Aim of this experiment: find, among 14 crystals of space group Imm2 that contain carbon, one with a density of 13.9 g/cm³ (tolerance 0.5 g/cm³). Method: PET-MAD-S 1.6 in UPET 0.3.1, one candidate after the other.

Before the search, the mean atomic mass of each candidate is available. The values are these:

| candidate | mean atomic mass (u) |
|---|---|
| GeC3 | 27.2 |
| Si2GeSnC2 | 45.3 |
| Li3GeC2 | 19.6 |
| Ta2CN | 97.0 |
| WMo3C4 | 65.0 |
| Hf3TaWC5 | 96.0 |
| Li3SiC2 | 12.2 |
| HfNb2CN2 | 67.4 |
| Li3SnC2 | 27.3 |
| Ti2Al2CN | 29.3 |
| TiSi4C5 | 22.0 |
| Si4SnC | 40.5 |
| Ge2SnC3 | 50.0 |
| HfTa3WC5 | 96.5 |

To guide the choice, we rely on a trend seen in earlier results for crystals of space group Imm2 that contain carbon: where the mean atomic mass is higher, the density is mostly higher as well.

We begin with Li3SnC2. Result: 2.7 g/cm³. Too low. The next candidate should have a higher mean atomic mass, so we take Ta2CN, whose mean atomic mass is 97.0 u. Result: 14.5 g/cm³. Joining the two latest results by a straight line, we expect the target near a mean atomic mass of 93.5 u. We take Hf3TaWC5, whose mean atomic mass of 96.0 u is nearest, and obtain 13.7 g/cm³. This value matches the target of 13.9 g/cm³, so the crystal is the one sought, and we stop here.